In-plane stress of HfCo2MoSi2 (Pmc2_1) as a function of biaxial strain in the (001) plane

At which biaxial strain in the (001) plane does the in-plane stress of HfCo2MoSi2 (Pmc2_1) come to 2.736 GPa, within 0.600 GPa? The question is addressed by calculations with PBE, carried out in VASP. Because the runs were restricted to -1.5, -0.75, +0.75 and +1.5 %, intermediate settings are not considered here.

Starting at +1.5 %, the calculation returns 5.281 GPa. Given that more stretching needs more tensile stress, and that the present value is too high, the setting -0.75 % follows. Its result is -2.902 GPa.

According to a linear estimate from the last two runs, the target lies at about +0.80 %. A run at the nearest available setting, +0.75 %, gives 2.728 GPa. In total three runs were needed, as this result falls within the tolerance.

In order of execution, the runs are summarized in the table below.

| strain (%) | in-plane stress (GPa) |
|---|---|
| 1.5 | 5.281 |
| -0.75 | -2.902 |
| 0.75 | 2.728 |